**Density of states near the Fermi level across crystals that contain yttrium: search for a target value**

The goal is a density of states near the Fermi level of 0.58 states/eV per atom, with a tolerance of 0.01 states/eV per atom. We go through 9 crystals that contain yttrium one at a time and calculate the density of states near the Fermi level with PBE in VASP.

Earlier calculations provide the following values of the volume per atom for the candidates.

```
candidate  structure  volume per atom (Å³)
YCd3           Fm-3m                23.281
YScV2O6        P-3m1                12.000
YScTi2O6       P-3m1                12.322
Y6SnPb        P4/mmm                28.651
YMg2B6          Cmmm                10.516
LuYIn2       Heusler                26.011
YNi        CsCl type                19.392
Y2GaSn2As       Amm2                24.202
LaYAl4         F-43m                21.493
```

The search draws on earlier results for crystals that contain yttrium, which show that a larger volume per atom mostly comes with a higher density of states near the Fermi level.

A calculation on YScV2O6 opens the search and returns 0.32 states/eV per atom.

This is too low, so the next candidate has a larger volume per atom: YNi, at 19.392 Å³. It gives 0.66 states/eV per atom.

The result lies above the target. We move to a smaller volume per atom and take YScTi2O6 (12.322 Å³), which yields 0.48 states/eV per atom.

This concludes the search with no crystal found. The data collected so far, together with the rule that steers the search, require volume per atom between 12.322 Å³ and 19.392 Å³ for a crystal at 0.58 states/eV per atom. None of the remaining candidates meets this condition. The closest case is that of YNi, at 0.66 states/eV per atom, and the search stops after three runs.